### A survey of films that contain chlorine for a prescribed electron affinity

Which of 8 films that contain chlorine has an electron affinity of 3.93 eV, to within 0.10 eV? To answer this, the electron affinity is calculated with PBEsol in GPAW for one candidate at a time. These calculations start from structures that had already been relaxed with PBE. The candidates, together with their band gaps from earlier calculations, are listed below.

```
candidate,crystal structure,film,band gap (eV)
Li4BrCl3(10-10),–,"14 Å, Br at the surface",4.721
BaCl2(110),fluorite,15.5 Å,4.755
Tl2Ag2AsCl(100),Pmn2_1,6.9 Å,0.829
KCl(110),CsCl type,13.6 Å,4.209
Cd2P3Cl(001),C2/c,3.8 Å,1.572
LiAg3Cl4(100),C2/m,6.4 Å,1.944
Cs2PbCl6(111),Fm-3m,12.5 Å,1.525
CuCl(10-10),wurtzite,16.6 Å,0.574
```

Among films that contain chlorine, a larger band gap has in earlier results mostly gone together with a smaller electron affinity. The search draws on this tendency.

1. The first calculation, for BaCl2(110), gives an electron affinity of 1.42 eV.
2. Since the value falls short of the target, the next candidate should have a smaller band gap. The choice falls on Cd2P3Cl(001) (1.572 eV), which gives 3.43 eV.
3. A straight line through the last two results places the target at a band gap of about 0.780 eV. Of the remaining candidates, Tl2Ag2AsCl(100) comes closest, with 0.829 eV, and gives 3.71 eV.
4. This result is too low, so a crystal with a smaller band gap is taken next: CuCl(10-10), with a band gap of 0.574 eV. It gives 3.94 eV.

This crystal is therefore the one sought, and the search ends.